This search seeks the pressure for which the lattice parameter c of ZrTiS4 (P-4m2) equals 5.986 Å within 0.020 Å. All runs are r2SCAN calculations in the unnamed code. Only the settings 0, 4, 8, 12 and 16 GPa are available for calculation.

Run 1 is at 0 GPa and gives 6.321 Å. The last result was too high. The relevant physical fact is that pressure usually shortens the lattice parameters. Accordingly, 8 GPa was chosen next. This run gave 6.115 Å. Drawing a straight line through the last two runs gives about 13.0 GPa. At 12 GPa, the nearest available setting, the result is 6.043 Å. A linear estimate gives about 15.2 GPa. The nearest setting that can be used is 16 GPa. It gives 5.981 Å. The target is met within the tolerance. The search ends with this run.